Among 9 films with (11-20) faces, the search looks for one with an electron affinity of 2.22 eV (within 0.08 eV). Each candidate is calculated separately with PBEsol in SIESTA. The calculations use structures that had first been relaxed with LDA.

The following table collects the band gap of the candidates, as found in earlier calculations.

```
candidate           crystal structure                   film  band gap (eV)
GaAuTe2(11-20)                   P3m1                  8.8 Å           0.88
KScO2(11-20)                     R-3m                  7.9 Å           3.11
SiGe2C(11-20)                     R3m                  3.5 Å           0.72
CdPbTe2(11-20)                   R-3m                  4.4 Å           1.05
Y2Ga5In3N10(11-20)                  –  8 Å, Y at the surface           1.38
GaInSbAs(11-20)                  P3m1                  4.3 Å           1.46
Y2ScInN4(11-20)                  R-3m                  6.7 Å           1.06
LiNbO3(11-20)                     R3c                 10.1 Å           3.05
NaNbO3(11-20)                     R3c                 10.8 Å           2.52
```

Among films with (11-20) faces, earlier results suggest that the electron affinity mostly falls as the band gap rises. The search uses this to choose the next candidate. Y2Ga5In3N10(11-20) is calculated first, with a result of 2.10 eV. To bring the result up, the search picks a crystal with a smaller band gap: Y2ScInN4(11-20) (1.06 eV). It gives 2.25 eV. This is the crystal that was looked for, found after two runs.